For Si3Ge3N8 (R3), the biaxial strain in the (0001) plane was sought at which the minimum direct gap equalled 2.94 eV to within 0.03 eV. The runs used PBEsol in VASP. Only the settings -1.5, -0.75, 0, +0.75 and +1.5 % were available for the runs.

Starting at -0.75 %, the calculated value was 3.23 eV.

As the value exceeded the target and one run could not show the direction, a second run was made at +0.75 %. It returned 2.96 eV.

This met the tolerance, and no further runs were needed. In total, two runs were made.